To find out at which strain along a shortest lattice vector under uniaxial stress the band gap of In6Se5S (single layer) equals 1.41 eV to within 0.01 eV, a series of PBE+D3(BJ) calculations was run in GPAW. Before these calculations, the structures of the crystals had been relaxed with a different method, r2SCAN. Only the settings -2, -1, 0, +1 and +2 % were available for the runs.

At 0 %, the first calculation gives 1.56 eV. As the value so far is too high and one run gives no direction, a second calculation at +1 % was carried out, with the result 1.48 eV. According to a straight line through the last two points, the target lies at about +1.9 %. The nearest setting that can be used is +2 %, which gives 1.41 eV. This is close enough to the target of 1.41 eV, so the search ended after three runs.